Candidates from sheets that contain zirconium for a given electron affinity

Target: an electron affinity of 5.12 eV, within 0.07 eV, for one of 15 sheets that contain zirconium. Calculations are done one at a time with r2SCAN+rVV10 in VASP 6.6.1. Relaxation of the structures was done separately, with PBE+D3(BJ), before the runs listed here.

From previous calculations, the band gap of each candidate is listed below.

```
candidate                         form  band gap (eV)
ZrBrN           turned 180°, Br over N            1.8
ZrHf4S10                      2 layers            1.4
ZrHf2S6                       2 layers            1.4
ZrSnS4                        3 layers            0.4
ZrSnSe2S2                     2 layers            0.0
ZrSe3                     single layer            0.5
Zr2HfSe6                  single layer            0.7
ZrHf3Se8                  single layer            0.8
ZrSe2                         5 layers            0.5
ZrSnSe3S                  single layer            1.1
ZrS2       parallel, S over a deeper S            1.3
ZrHfS4                        2 layers            1.4
ZrHfN2Cl2                 single layer            2.4
ZrSeS                         4 layers            0.4
Zr3Se2S4                      2 layers            0.9
```

Earlier results for sheets that contain zirconium show that those with a larger band gap mostly have a smaller electron affinity. This guides the choice.

First candidate: ZrSe2, with an electron affinity of 5.36 eV.

Since the value is too high, a crystal with a larger band gap is chosen next. This is Zr2HfSe6, with 0.7 eV, and it gives 5.14 eV.

This crystal fits the target, and the search ends after two runs.